# Choice of the thickness of a film with (100) faces for a prescribed work function of Ti2SiGe (Pmn2_1)

We determine the thickness of a film with (100) faces at which the work function of Ti2SiGe (Pmn2_1) reaches 4.4 eV within 0.1 eV, using PBEsol calculations in GPAW 26.7.0. Calculations are available only at the following settings: 3.7, 5.5, 7.3 and 9.2 Å.

The first run, at 7.3 Å, gives 4.0 eV. The result is below the target. A single run does not indicate the direction, so 5.5 Å is tested next, giving 4.1 eV. The change was in the right direction but insufficient. Continuing to 3.7 Å gives 4.3 eV. As this is within tolerance of the target value, no further runs are needed.

The runs, in chronological order, are summarized in the following table.

| thickness (Å) | work function (eV) |
|---|---|
| 7.3 | 4.0 |
| 5.5 | 4.1 |
| 3.7 | 4.3 |